# GaB5Sb3N3 (C2): solving for the pressure at a wanted lattice parameter c

Calculations with PBE+D3(BJ) in VASP were used to find the pressure at which the lattice parameter c of GaB5Sb3N3 (C2) is 8.30 Å, within 0.08 Å. Only 0, 1.5, 3 and 6 GPa can be run, and nothing in between.

At 0 GPa the result is 9.90 Å. The last value is too high, and pressure usually shortens the lattice parameters. The next setting is therefore 1.5 GPa, with a result of 9.44 Å. Fitting a line through the last two results puts the target near 5.2 GPa. I ran the nearest setting, 6 GPa: 8.27 Å. The target was 8.30 Å, and this result is within the tolerance, which ends the search.